Locating a required maximum instantaneous d-shell moment among crystals that contain tin

The question is which of 12 crystals that contain tin has a maximum instantaneous d-shell moment of 1.12 μB, within 0.05 μB. The maximum instantaneous d-shell moment is calculated for one candidate at a time with PBEsol+DMFT in w2dynamics 1.1.5 on the bands of Quantum ESPRESSO 7.5. The crystal structures had been relaxed with r2SCAN beforehand. The calculations assume a paramagnet at 600 K. The table below lists the maximum lasting d-shell moment of each candidate, as obtained in earlier calculations.

| candidate | structure | max. lasting moment of a d shell (μB) |
|---|---|---|
| CoSn2 | I4/mcm | 0.18 |
| Mg2TiSnO6 | R3 | 0.05 |
| Nb4Sn3 | I4/mmm | 0.12 |
| TiSnH6 | Fm-3m | 2.08 |
| FeSn | P6/mmm | 1.58 |
| Ti6InSn | Pm-3 | 0.32 |
| Ni3Sn | I4/mmm | 0.14 |
| Fe2Sn3Pb | Fmm2 | 1.72 |
| Ga4Co6Ge3Sn | C2 | 0.25 |
| MnPt2Sn | Heusler | 3.92 |
| NiCuAg2Sn4 | C2/m | 0.03 |
| Pd3Sn | Cu3Au type | 0.02 |

In earlier results for crystals that contain tin, the maximum instantaneous d-shell moments and maximum lasting d-shell moments mostly rise together: a larger maximum lasting d-shell moment goes with a larger maximum instantaneous d-shell moment. The search draws on this.

The first candidate is Ti6InSn, with a calculated maximum instantaneous d-shell moment of 1.69 μB. As the value is too high, a candidate with a smaller maximum lasting d-shell moment is selected, namely NiCuAg2Sn4, with 0.03 μB. Its result is 0.94 μB. Joining the last two results by a straight line places the target near a maximum lasting d-shell moment of 0.10 μB. Among the candidates left, Nb4Sn3 (0.12 μB) is the closest, and its calculation yields 1.75 μB. The result lies above the target. Moving to a smaller maximum lasting d-shell moment, the next candidate is Mg2TiSnO6 (0.05 μB), which gives 1.15 μB. This lies within the tolerance, and the crystal is accordingly the one being looked for.